### Which biaxial strain in the (001) plane brings Ta5Si3 (I4/mcm) to the set volume per atom

The question is at which biaxial strain in the (001) plane the volume per atom of Ta5Si3 (I4/mcm) comes to 16.000 Å³, within 0.030 Å³. It is settled by r2SCAN calculations run in VASP. The settings open to us are limited to -1.6, -0.8, 0, +0.8 and +1.6 %.

At 0 % the result is 15.821 Å³.

Next run: +0.8 %, chosen because the value is too low and stretching a crystal usually gives it more volume. It gives 15.980 Å³.

The search ends with this run, as the result lies within the tolerance.